Setting the density of states near the Fermi level of PtRu4 (P-3m1) by adjustment of biaxial strain in the (0001) plane

The task is to determine the biaxial strain in the (0001) plane at which the density of states near the Fermi level of PtRu4 (P-3m1) reaches 0.84 states/eV per atom, within 0.01 states/eV per atom. This is addressed by calculations with PBE in FLEUR MaX-R8.1. Structural relaxation was carried out in advance with r2SCAN, not with the method used for the values reported here. Only the following settings can be evaluated: -3, -2, -1 and 0 %.

The first run, at 0 %, gives 0.96 states/eV per atom. With the first run at the limit of the range giving too high a value, the remaining settings all lie on one side of it. Of these, −1 % is taken next. The result is 0.92 states/eV per atom. A linear estimate from the last two runs places the target near −3.0 %. The run is therefore made at −3 %, the closest available setting, and gives 0.84 states/eV per atom. The result is close enough to the target, and the search stops after three runs.